A band gap of 2.23 eV, within 0.04 eV, was sought for Ga3AlN4 (P3m1) by varying the biaxial strain in the (10-10) plane. All runs were performed with PBEsol in Quantum ESPRESSO. Calculations can be performed only at the following settings: -2.4, -1.2, 0, +1.2 and +2.4 %.

At 0 %, the first calculation yielded 2.31 eV. As the value was too high and the direction of change was not yet known, a second run was made at -1.2 %. It gave 2.38 eV. According to a straight line through the two latest results, the target lies at about +1.4 %. At +1.2 %, the nearest possible setting, 2.10 eV was obtained. No setting was found to meet the target. Results for 0 % and +1.2 %, which are adjacent among the available settings, enclose 2.23 eV, yet both lie outside the tolerance. Linear interpolation places the target near +0.5 %. The closest result, 2.31 eV, was obtained for 0 %.

All runs are summarized below in chronological order.

| strain (%) | band gap (eV) |
|---|---|
| 0 | 2.31 |
| -1.2 | 2.38 |
| 1.2 | 2.10 |